An electron affinity of 4.593 eV, within 0.200 eV, is the target for a search among 14 films with (001) faces. Each candidate is calculated in turn with r2SCAN in VASP. The geometries used here were obtained from an earlier relaxation with PBEsol. Listed below is the band gap of every candidate, as known from earlier calculations.

```
candidate       crystal structure                     film  band gap (eV)
AgAsO2(001)                    C2                    6.3 Å           2.59
NbGaO4(001)                  C2/m                    6.3 Å           4.20
Hf2SeO3(001)                    –  10 Å, Se at the surface           2.57
NiWO4(001)                   P2/c                    4.9 Å           1.90
KF(001)                 rock salt                   10.6 Å           6.06
OsSe2(001)                   Pa-3                    8.9 Å           0.40
KCl(001)                rock salt                   15.6 Å           5.83
YbPbTe2(001)                    –  12 Å, Pb at the surface           0.90
YScInN3(001)                    –   10 Å, Y at the surface           0.81
Mg3Zn2O5(001)                Immm                   15.0 Å           1.84
Li4HN(001)                      –  10 Å, Li at the surface           1.20
PbS(001)                rock salt                    8.9 Å           1.18
PdPtTe4(001)               P2_1/c                    6.6 Å           0.26
Hf2Sn3O10(001)                  –   8 Å, Hf at the surface           2.30
```

Among films with (001) faces, a larger band gap has mostly gone with a smaller electron affinity in earlier results. The choice of candidate is guided by this.

1. For YScInN3(001), the first candidate, an electron affinity of 2.052 eV is obtained.
2. With the result too low, PdPtTe4(001) is calculated next, as its band gap of 0.26 eV is smaller. The value obtained is 4.660 eV.

This crystal is therefore the one sought, and the search ends after two runs.